Among 9 crystals of space group P2/m, we look for a density of 11.2 g/cm³ with a tolerance of 0.2 g/cm³. The density of each candidate is calculated with PET-OMat-S in UPET, one at a time. The following table shows each candidate with its known mean atomic mass.

```
candidate,mean atomic mass (u)
Nd2Fe3Ru3Si4,72.63
Zr6HfTiN8,55.36
TiNb2N3,45.95
MnGaSe2I,81.90
CrMoGe2S2,59.55
ZrHfNb2O8,48.63
Fe5Ni3Pt2,84.55
HfTaNb2N4,75.16
Fe3Cu4Pd3Pt2,94.26
```

For crystals of space group P2/m, earlier results give a useful rule: when the mean atomic mass is higher, the density is mostly higher too. The choice below follows this rule. The first calculation is for ZrHfNb2O8 and gives 7.4 g/cm³. Too low. Following the rule of thumb, we pick HfTaNb2N4, with a higher mean atomic mass of 75.16 u. The result is 11.2 g/cm³. This matches the target of 11.2 g/cm³ within the tolerance, so this crystal is the one we are looking for.